At what biaxial strain in the (0001) plane is the volume per atom of HfSeS (P3m1) equal to 22.55 Å³, within 0.03 Å³? We answer with LDA runs in VASP. The search is restricted to 0, +0.5, +1 and +1.5 %, since no other settings can be run.

Run 1, at 0 %, gives 22.04 Å³. With the value too low and given that stretching a crystal usually gives it more volume, the search moves to +1 %. Result: 22.39 Å³. Drawing a straight line through the last two points puts the target near +1.46 %. We run the nearest setting, +1.5 %, and get 22.57 Å³. Close enough to 22.55 Å³, within the tolerance. Done.

For reference, all runs of this exercise are tabulated below in the order performed.

| strain (%) | volume per atom (Å³) |
|---|---|
| 0 | 22.04 |
| 1 | 22.39 |
| 1.5 | 22.57 |